## Candidates among crystals that contain germanium for a chosen band gap

This entry records a search among 13 crystals that contain germanium for one with a band gap of 3.620 eV, within 0.200 eV. Candidates are calculated one after another with LDA, using ABINIT. All structures used here had previously been relaxed with PBEsol. The candidates are listed below with their mean atomic mass, which is already known.

```
candidate,structure,mean atomic mass (u)
GeSe,R3m,75.8
Mg2GeH2O5,Imm2,20.3
Si5Ge3,P-43m,44.8
SiGeO4,Cmmm,27.5
W2SiGe,P-6m2,117.1
Ge2N2O,Cmc2_1,37.9
HfGeO4,I4_1/amd,52.5
Ge3N4,I-43d,39.1
GePb2C,R3m,124.8
Hf2SiGeO8,I-4m2,48.8
GeO2,rutile,34.9
GeSn,Imm2,95.7
WGeO4,I4_1md,53.4
```

The choice is guided by earlier results for crystals that contain germanium: in these, the band gap is mostly smaller where the mean atomic mass is higher.

First, GePb2C is calculated: 0.000 eV.

The result falls short of the target, so a crystal with a lower mean atomic mass is needed. WGeO4, with 53.4 u, gives 0.000 eV.

Too low, so Mg2GeH2O5 is chosen next for its lower mean atomic mass of 20.3 u. Its result is 3.594 eV.

This is the crystal that matches 3.620 eV, so the search finishes here.